For 11 sheets that contain sulfur, an electron affinity of 4.730 eV is sought, within 0.050 eV. One candidate at a time is calculated, using LDA in GPAW 26.7.0. For the structures, an earlier relaxation with r2SCAN+D3(BJ) was used.

Earlier work provides band gap for each candidate, as listed in the following table.

```
candidate	form	band gap (eV)
Hf2TeSeS2	single layer	0.00
Hf2Se3S	2 layers	0.47
BiSbS2I2	2 layers	1.49
TiS3	single layer	0.16
NbS2Br2	2 layers	1.54
ZnPS3	single layer	2.07
Hf3SeS5	single layer	0.97
Hg4TeSO8	single layer	2.20
PtSnSe2S2	3 layers	0.91
TiSn3SeS7	single layer	0.41
Pt2SnSe4S2	2 layers	1.18
```

The choice is guided by earlier results for sheets that contain sulfur. In these, a larger band gap mostly went with a smaller electron affinity.

First, TiSn3SeS7 is calculated. The result is 6.223 eV. The value is too high. The next candidate, ZnPS3, has a larger band gap (2.07 eV). For it, 4.132 eV is obtained. A straight line through the last two results puts the target at a band gap of about 1.60 eV. Of the crystals left, NbS2Br2 comes nearest, with 1.54 eV. It gives 4.213 eV. The result is too low. A smaller band gap is therefore sought. Hf3SeS5 is chosen (0.97 eV), and it gives 5.390 eV. From a straight line through the last two results, about 1.29 eV is expected for the band gap. Pt2SnSe4S2 is nearest among those left, with 1.18 eV. It gives 4.761 eV. The target of 4.730 eV is met by this crystal. The search stops here.